We sought the pressure at which the minimum direct gap of ScAlN2 (P4/mmm) reaches 1.72 eV to within 0.01 eV, using G0W0@PBE calculations in ABINIT. Prior to these calculations, all structures were relaxed with PBE. Runs are available at 0, 3, 6 and 9 GPa and at no other settings.

An initial calculation at 9 GPa returned 1.66 eV. An extreme setting was used for the first run, and its value fell short of the target. The remaining candidates therefore all lay to one side of it. Moving to 3 GPa gave 1.73 eV.

With this value inside the tolerance, the search was concluded. Interpolating the results, a value of exactly 1.72 eV would be expected at approximately 3.86 GPa.